There are 11 crystals that contain aluminium to choose from, and the aim is an elastic constant C11 of 103 GPa, within 9 GPa. Each candidate's elastic constant C11 is computed separately at the PBEsol level in Quantum ESPRESSO.

The volume per atom of every candidate is already known from previous calculations. The values are as follows.

| candidate | structure | volume per atom (Å³) |
|---|---|---|
| AlPS4 | I-4 | 21.8 |
| LiAl2Pt | Heusler | 13.7 |
| ScAlGaN3 | I4mm | 9.7 |
| GaAlN2 | I-42d | 10.9 |
| AlPO4 | I-4 | 15.5 |
| LaAl3C3 | P6_3/mmc | 13.3 |
| ZnAlInSe4 | I-4 | 24.8 |
| ScAlGa2N4 | P-42m | 11.8 |
| AlIn2As3 | I-4m2 | 26.3 |
| SrAlGeH | P3m1 | 18.7 |
| AlGa2P3 | I-4m2 | 20.2 |

The choice is guided by earlier results for crystals that contain aluminium, in which the elastic constant C11 is mostly lower where the volume per atom is larger.

The calculation for ScAlGaN3, the first candidate, yields 448 GPa. Being too high, the result points towards a larger volume per atom. The choice falls on AlIn2As3 (26.3 Å³), which gives 109 GPa. This is the crystal that was sought, and the search ends after two runs.